Target density within crystals of space group P4/mmm that contain sulfur: candidate search

The search covers 15 crystals of space group P4/mmm that contain sulfur, with a target density of 3.574 g/cm³ and a tolerance of 0.200 g/cm³. Calculations are made with r2SCAN in the unnamed plane-wave code, one candidate at a time. The mean atomic mass, already known for each candidate, is listed below.

| candidate | mean atomic mass (u) |
|---|---|
| CuPbS2 | 83.72 |
| Li4Cd2CS2 | 36.52 |
| Zn3InSe3S | 72.49 |
| Na4Cd2CS2 | 43.66 |
| MgZn3Sb2S | 70.86 |
| Ge2TeS | 76.23 |
| Pb2TeS | 143.51 |
| Rb4Cd2CS2 | 71.42 |
| Na4Mg2CS2 | 24.08 |
| Sn2TeS | 99.27 |
| Mg5ZnS6 | 31.61 |
| LuScS2 | 71.01 |
| WMoS6 | 59.02 |
| Pb4Te2SeS | 149.38 |
| La2NiSiS6 | 55.70 |

In choosing among the candidates, use is made of the observation that, for crystals of space group P4/mmm that contain sulfur, a higher mean atomic mass mostly goes with a higher density. The first candidate is Mg5ZnS6, with a density of 3.019 g/cm³. Too low. A higher mean atomic mass is chosen next, that of Na4Cd2CS2 (43.66 u), which yields 3.507 g/cm³. The crystal sought is thus identified after two runs.